## Search over strain along [1-100] under uniaxial stress for a target density in Ti2AlC (P6_3/mmc)

For Ti2AlC (P6_3/mmc), the strain along [1-100] under uniaxial stress was sought at which the density equals 4.04 g/cm³ to within 0.01 g/cm³, using VASP with MS-PBEl. Only the settings -3, -2, -1 and 0 % can be used for the runs.

The first run, at 0 %, gave 3.99 g/cm³. It is known that stretching a crystal usually lowers its density. Because the current value is too low, −1 % was chosen next, and it yielded 4.02 g/cm³. Joining the last two results by a straight line puts the target at roughly −1.7 %. At −2 %, the nearest available setting, the result was 4.05 g/cm³. The required value of 4.04 g/cm³ is reproduced within the tolerance. No further settings were tried.

All runs described above are listed in the following table in the order in which they were carried out.

| strain (%) | density (g/cm³) |
|---|---|
| 0 | 3.99 |
| −1 | 4.02 |
| −2 | 4.05 |